**Choosing biaxial strain in the (001) plane to set the density of Ge3Sn2Se4S (Cm)**

Question: what biaxial strain in the (001) plane gives Ge3Sn2Se4S (Cm) a density of 5.26 g/cm³, within 0.01 g/cm³? The runs below use PET-OMat-S as implemented in UPET 0.3.1. I can run calculations only at the following settings: -1, -0.5, 0, +0.5 and +1 %.

Starting at -1 %, I get 5.35 g/cm³. The value so far is too high. Since stretching a crystal usually lowers its density, I moved to -0.5 %, which gives 5.32 g/cm³. A straight line through the last two runs reaches the target at about +0.50 %. The nearest available setting is +0.5 %, which gives 5.26 g/cm³. It matches the target of 5.26 g/cm³ within the tolerance. Search complete.